## Searching crystals of space group F-43m that contain tin for a given transverse speed of sound

Problem: which of the 8 crystals of space group F-43m that contain tin has a transverse speed of sound of 2.3 km/s, to within 0.1 km/s? The transverse speed of sound is calculated with PET-OMAD-S in UPET 0.3.1, one candidate at a time.

Earlier calculations give the volume per atom of each candidate, listed below.

```
candidate,volume per atom (Å³)
LiMgPtSn,16.5
Na2AgSn,21.5
Na2AuSn,20.8
LiMgRhSn,15.9
LiMgPdSn,16.6
Si7SnC8,11.0
GeSn5N8,12.6
Li2CuSn,15.0
```

Earlier results for crystals of space group F-43m that contain tin show that those with a larger volume per atom mostly have a lower transverse speed of sound. This guides the choice.

1. Candidate 1 is Si7SnC8, with a transverse speed of sound of 6.1 km/s.
2. Above target, so the next candidate has a larger volume per atom. This is Na2AgSn, at 21.5 Å³, giving 1.7 km/s.
3. Linearly, the target corresponds to a volume per atom of about 20.1 Å³. Among the remaining crystals, Na2AuSn, with 20.8 Å³, is nearest. It gives 1.5 km/s.
4. Contrary to the rule of thumb, Na2AuSn took the result further from the target. The volume per atom alone does not decide the matter, and we go on. Since the value falls short of the target, we choose a smaller volume per atom: LiMgPdSn (16.6 Å³), which gives 2.3 km/s.

That matches the target within the tolerance, and the search is complete after four runs.